# A target longitudinal speed of sound among crystals that contain antimony

A longitudinal speed of sound of 6.36 km/s, within 0.10 km/s, is wanted from one of 12 crystals that contain antimony. Calculations with r2SCAN in the unnamed plane-wave code test the candidates one after another.

The mean nearest-neighbour distance of every candidate is known from earlier calculations. The table lists them.

```
candidate             mean nearest-neighbour distance (Å)
B4SbAsP2 (Cm)                                      2.0057
AlGa3In2Sb6 (P3m1)                                 2.6875
GaIn3Sb2As2 (Fmm2)                                 2.6063
Ir2Sb (antifluorite)                               2.6068
YCd4SbO4 (P4/mmm)                                  2.3187
Ga2SbAs (Pmc2_1)                                   2.5078
In2CuSbSe2 (I-4m2)                                 2.5845
V4Fe4Bi3Sb (P-43m)                                 2.5239
GaIn2Sb3 (Imm2)                                    2.7194
GaPb2SbO6 (P4/mmm)                                 2.1053
ThSbTe (P4/nmm)                                    3.2414
AlB2SbAs2 (P3m1)                                   2.2117
```

For crystals that contain antimony, earlier results show that a larger mean nearest-neighbour distance mostly goes with a lower longitudinal speed of sound. This guides the choice.

The first candidate is GaIn3Sb2As2. Its longitudinal speed of sound comes out as 3.99 km/s. This lies below the target. We move to a smaller mean nearest-neighbour distance and pick B4SbAsP2 (2.0057 Å). It gives 8.34 km/s. A straight line through the last two results puts the target at a mean nearest-neighbour distance of about 2.2791 Å. The closest remaining candidate is YCd4SbO4, at 2.3187 Å. It gives 4.42 km/s. With a straight line through the last two results, we expect the target near a mean nearest-neighbour distance of 2.1638 Å. We take AlB2SbAs2 (2.2117 Å) and get 6.30 km/s. That matches the target of 6.36 km/s. The search ends here.